**Search over biaxial strain in the (001) plane for a target band gap in TiWO5 (Pmn2_1)**

For TiWO5 (Pmn2_1), the biaxial strain in the (001) plane is adjusted until the band gap comes to 1.330 eV, within 0.020 eV. The band gap is calculated with r2SCAN in the unnamed code. The input structures had been relaxed with PBE. Runs are available only at -1, -0.5, 0, +0.5 and +1 %.

Run one is at 0 % and gives 1.503 eV.

The result is too high. To learn the direction, a second run is made at +1 %. It gives 1.664 eV.

The last two runs, joined by a straight line, point to about −1.07 %. The next run is at −1 %, the nearest setting. It gives 1.332 eV.

The search finished after three runs. The last result is within the tolerance.